Using MACE 0.3.16 and MACE-MPA-0, we search for the thickness of a film with (010) faces at which TiSi (Pnma) reaches a surface energy of 1.914 J/m² within 0.007 J/m². Calculations are available only at the following settings: 3.6, 5.4, 7.2 and 9.1 Å.

Starting at 9.1 Å, the calculation yields 1.955 J/m². Our first choice was an extreme setting, and it produced a value that is too high. Only one side of the range is left to search. Running 7.2 Å gives 1.940 J/m². That step went the right way but not far enough, so the next run is at 5.4 Å, further on. It gives 1.910 J/m². This is within the tolerance, so the search ends.